# Crystals of four elements: search for a given formation energy

To find which of 15 crystals of four elements reaches a formation energy of −1.3977 eV/atom within 0.1000 eV/atom, we ran r2SCAN calculations in VASP, one candidate at a time.

Earlier calculations had given the mean nearest-neighbour distance for every candidate, as shown in the following table.

| candidate | structure | mean nearest-neighbour distance (Å) |
|---|---|---|
| ZrHf2SiO8 | Pm | 1.9488 |
| Zr10AlSnPb6 | P-31m | 2.9261 |
| ZrCuSiAs | P4/nmm | 2.5877 |
| LuMgNO | P4/mmm | 2.2340 |
| Ir3RuSi3Ge | R3 | 2.4996 |
| ZnCu2GeS4 | P1 | 2.2639 |
| Al4Bi2SbAs | P-42m | 2.5949 |
| AlRhRuW | P4mm | 2.6004 |
| Ca2Mg4Se3S3 | P2/c | 2.6715 |
| HgPb2Te2Se | I4mm | 3.0408 |
| LuSc2AlO6 | P-6m2 | 2.0111 |
| CaMg2AsP | P3m1 | 2.6886 |
| Ta3NbAs2P2 | Cm | 2.5555 |
| Sr4Al3GaGe4 | P-6m2 | 2.7894 |
| Mg3ZnSe2S2 | Pm | 2.4229 |

The choice followed earlier results for crystals of four elements, in which a larger mean nearest-neighbour distance was mostly accompanied by a higher formation energy.

The first candidate was AlRhRuW, and its formation energy came out as −0.4985 eV/atom. Too high. The next candidate, Mg3ZnSe2S2, had a smaller mean nearest-neighbour distance of 2.4229 Å and came out at −1.3832 eV/atom. This was the crystal we were looking for, so the search ended after two runs.